Here the aim is to find, among 10 crystals that contain scandium, one with a shear modulus of 26.53 GPa, within 0.70 GPa. The calculations use GFN1-xTB in tblite and cover one candidate at a time.

Below, the volume per atom of each candidate is given. All values stem from earlier calculations.

| candidate | volume per atom (Å³) |
|---|---|
| ScIn6BN8 (P-42m) | 13.97 |
| ScGa3O6 (R3) | 10.08 |
| ScGa4InN6 (Cm) | 12.60 |
| ScGa5N6 (Cm) | 12.34 |
| ScAlGa6In4N12 (Cm) | 13.80 |
| ScGa3O6 (R-3) | 10.19 |
| ScGa3N4 (Pm-3m) | 9.77 |
| ScAlGa2In4N8 (C2) | 13.56 |
| ScGa3In4N8 (Pm) | 13.73 |
| ScIn5N6 (P31m) | 14.60 |

Earlier results for crystals that contain scandium show that those with a larger volume per atom mostly have a lower shear modulus. This guides the choice.

The first candidate is ScGa5N6. Its shear modulus comes out as 40.30 GPa.

This lies above the target. A crystal with a larger volume per atom is tried next: ScGa3In4N8, at 13.73 Å³. The result is 30.18 GPa.

A straight line through the last two results puts the target at a volume per atom of about 14.23 Å³. Of the candidates left, ScIn6BN8 comes nearest, at 13.97 Å³. It gives 35.39 GPa.

This is further from the target than before, although the rule of thumb said otherwise. The case of ScIn6BN8 shows that the volume per atom is not all that counts. The search goes on. We are above the target and move to ScIn5N6, whose volume per atom of 14.60 Å³ is larger. This gives 27.15 GPa.

The value is close enough to 26.53 GPa. This crystal is therefore the answer.